### Search over pressure for a target lattice parameter a in WSi2 (I4/mmm)

This search looks for the pressure at which WSi2 (I4/mmm) has a lattice parameter a of 3.2060 Å, within 0.0020 Å. Each run uses PBE in Quantum ESPRESSO. Runs are available only at 0, 2, 4, 6 and 8 GPa.

The search starts at 0 GPa. The result is 3.2273 Å. So far the result is too high. Because pressure usually shortens the lattice parameters, the search moved to 4 GPa. That run gave 3.2071 Å. This is within the tolerance of the target, so the search stops.